# The mean nearest-neighbour distance of crystals of 5 elements and the choice of a crystal

Which of 9 crystals of 5 elements reaches a mean nearest-neighbour distance of 2.74 Å, within 0.03 Å? Each candidate is calculated in turn with PBEsol in the unnamed code. The table gives the known mean atomic mass of each candidate.

\begin{tabular}{lr}
\hline
candidate & mean atomic mass (u) \\
\hline
Sn2Pb2TeSe2S (P4/mmm) & 121.18 \\
MgZnCdCuO4 (Pm) & 41.20 \\
ScGe2Sb3Te4Se4 (Cm) & 98.70 \\
ZrHfTiAlN (Amm2) & 71.71 \\
Lu4ScAl2GaO12 (R3) & 53.03 \\
NaLi2Lu3Rh3Sb3 (Imm2) & 102.98 \\
Al2In2SbAsP2 (Pmm2) & 67.78 \\
Y4AlGaIn4N10 (Pm) & 52.58 \\
Hf2Ti2NbC4N (Imm2) & 60.77 \\
\hline
\end{tabular}

Earlier results for crystals of 5 elements show that those with a higher mean atomic mass mostly have a larger mean nearest-neighbour distance. The choice of candidate follows this rule.

The first candidate is NaLi2Lu3Rh3Sb3, with a mean nearest-neighbour distance of 2.80 Å. Too high. Moving to a lower mean atomic mass, the next candidate is ZrHfTiAlN (71.71 u), which gives 2.29 Å. Drawn through the last two results, a straight line meets the target at a mean atomic mass of about 99.30 u. Nearest among those left is ScGe2Sb3Te4Se4, at 98.70 u. It yields 2.73 Å. With this value inside the tolerance, the search is complete after three runs.